**Search over pressure for the volume per atom of HfMoS5 (I4mm)**

The question is which pressure brings the volume per atom of HfMoS5 (I4mm) to 34.3 Å³, within 0.1 Å³. It is answered with PBE in VASP. The data set covers 0, 1, 2 and 3 GPa and no other settings.

First run: at 0 GPa, 35.0 Å³. The current value is too high. The next setting is 2 GPa, because pressure lowers the volume per atom. The result is 33.6 Å³.

The last two runs give a linear estimate of about 1.0 GPa. The next run is at 1 GPa, the nearest available setting. It gives 34.3 Å³. This is close enough to 34.3 Å³. The search is complete.